Biaxial strain in the (100) plane required for a specified mean nearest-neighbour distance in ZrHfGe2O8 (P2)

The task is to determine the biaxial strain in the (100) plane that brings the mean nearest-neighbour distance of ZrHfGe2O8 (P2) to 1.9494 Å within 0.0005 Å. All runs use PBE in SIESTA. Calculations can be carried out for -1, -0.5, 0, +0.5 and +1 % only, and at no other setting.

Starting at 0 %, the calculation gives 1.9542 Å.

The current value is too high. Since stretching a crystal usually moves its atoms apart, the next run uses −0.5 %. It gives 1.9519 Å.

Drawing a straight line through the last two points puts the target near −1.04 %. The run at −1 %, the closest available setting, gives 1.9494 Å.

The result meets the target of 1.9494 Å within tolerance. The search ends after three runs.